Out of 15 crystals of space group P-6m2, I looked for one with a maximum atomic spin moment of 1.17 μB, within 0.10 μB. Each candidate was calculated in turn using PBEsol in VASP. The geometries come from an earlier relaxation with PBE. The following table shows the density of states near the Fermi level of each candidate, which was obtained in earlier calculations.

```
candidate	DOS within 0.2 eV of the Fermi level (states/eV per atom)
Fe3W3Sn2	0.52
Fe3Mo3Sn2	0.55
RuBC	0.83
La2MoN2O2	0.26
MnBC	0.32
ScCo4Si	1.20
V3Fe3Sn2	0.83
Mn2CdSb	0.89
Mn6SnBi	0.88
GaFe6Sn	0.60
Mn2In2N3Cl3	0.18
La2Mn2N3Cl3	0.22
Cr3Fe3Sn2	0.73
Mn2PbSb	0.55
Fe2BiP	1.26
```

The choice of candidates was guided by earlier results for crystals of space group P-6m2, in which a higher density of states near the Fermi level is mostly accompanied by a smaller maximum atomic spin moment.

I began with Mn6SnBi, which gives 1.79 μB. Since the result is too high, I moved to ScCo4Si, whose density of states near the Fermi level is higher at 1.20 states/eV per atom, and this gives 1.35 μB. As this is too high, a crystal with a higher density of states near the Fermi level was needed, and Fe2BiP, at 1.26 states/eV per atom, gives 1.16 μB. Since this is within the tolerance, the search ended here with the crystal that was being looked for, having needed three runs.